**Which of the crystals of the Cu3Au type has the required minimum optical phonon frequency**

We look among 8 crystals of the Cu3Au type for one with a minimum optical phonon frequency of 178.47 cm⁻¹, to within 3.00 cm⁻¹. Each candidate is calculated separately with PET-OMat-S in UPET.

The table below lists the mean nearest-neighbour distance of each candidate, taken from earlier calculations.

```
candidate,mean nearest-neighbour distance (Å)
FePd3,2.749
Cu3Ag,2.660
Ni3Ru,2.545
NiAg3,2.826
Ti3Rh,2.827
FeNi3,2.497
HfIr3,2.804
FePt3,2.762
```

In earlier results for crystals of the Cu3Au type, candidates with a larger mean nearest-neighbour distance mostly showed a lower minimum optical phonon frequency. That trend guides the selection here.

Run 1: Cu3Ag, giving 119.25 cm⁻¹. Since the value is too low, the next choice is FeNi3, whose mean nearest-neighbour distance of 2.497 Å is smaller. It yields 202.12 cm⁻¹. According to a straight line through the two most recent results, the target corresponds to a mean nearest-neighbour distance of about 2.544 Å. The candidate closest to this value is Ni3Ru, with 2.545 Å, and it produces 178.50 cm⁻¹. That meets the requirement, and this crystal is the one the search was after. The search took three runs.